Using SIESTA with AM05, the minimum direct gap is calculated for one candidate at a time, to find which of 9 crystals that contain carbon has a value of 0.83 eV, within 0.20 eV. Before these calculations, the crystal structures were relaxed with PBEsol, which is another method.

Before the search starts, the mean atomic mass of each candidate is known. The values are given below.

```
candidate    structure  mean atomic mass (u)
Si2CO6              C2                  18.2
VInC2              R3m                  47.4
TiSiC2            P3m1                  25.0
VAlC2              R3m                  25.5
SiC        zinc blende                  20.0
Si2CO6            C222                  18.2
GeSiC2             R3m                  31.2
VTlC2              R3m                  69.8
VGaC2              R3m                  36.2
```

For crystals that contain carbon, previous calculations suggest that a higher mean atomic mass usually goes together with a smaller value of the minimum direct gap. The search made use of this trend.

For the first candidate, VGaC2, the calculated minimum direct gap is 1.39 eV.

This is too high, so the next candidate has a higher mean atomic mass: VInC2, with 47.4 u. It gives 1.21 eV.

Since the result is above the target, a crystal with a higher mean atomic mass is chosen next. This is VTlC2, whose mean atomic mass is 69.8 u, and it gives 0.73 eV.

The result is within the tolerance, which means this crystal is the answer, found after three runs.